**Ta2VMoC4 (C2/m) and its volume per atom: a scan of biaxial strain in the (001) plane**

At which biaxial strain in the (001) plane does the volume per atom of Ta2VMoC4 (C2/m) come to 10.56 Å³, within 0.02 Å³? Calculations with PBEsol, run in GPAW 26.7.0, are used to find out. The settings open to calculation are limited to -1, 0, +1 and +2 %.

The initial calculation, at 0 %, returns 10.26 Å³. At this stage the result is too low. It is known that stretching a crystal usually gives it more volume, so the search moved to +2 %, which gave 10.55 Å³. This meets the target within the tolerance, so the search is complete after two runs.